## Tuning the maximum atomic spin moment of TiO2 (I4_1/amd) by share of Ti replaced by V

This memo reports a search for the share of Ti replaced by V at which TiO2 (I4_1/amd) has a maximum atomic spin moment of 1.014 μB, to within 0.010 μB. All runs use AM05 in SIESTA. All geometries come from an earlier relaxation with r2SCAN. Runs are available only at 25, 50, 75 and 100 %.

At 25 %, the starting point, the result is 0.828 μB.

The first run used the setting at one end of the range, and its value came out too low. Only settings on one side remain, so 75 % is next. It gives 1.009 μB.

The result meets the target (1.014 μB) within tolerance. Search complete.